## Biaxial strain in the (010) plane needed to reach a target band gap in Ga2B3N5 (Cm)

At which biaxial strain in the (010) plane does the band gap of Ga2B3N5 (Cm) reach 4.165 eV, within 0.020 eV? This is answered here by calculations with G0W0@r2SCAN in VASP 6.6.1. All structures were first relaxed with HSE06. Only then were the listed properties calculated, with a different method. For this question, results exist at -1.5, -0.75, 0, +0.75 and +1.5 % only.

The search starts at 0 %, and the value there is 4.269 eV. The value is above the target. One run alone does not show the direction, so we try -0.75 % next and obtain 4.379 eV. Drawing a straight line through the last two points gives about +0.71 % for the target. The nearest setting we can use is +0.75 %. It gives 4.156 eV. The value is within the tolerance, which completes the search after three runs.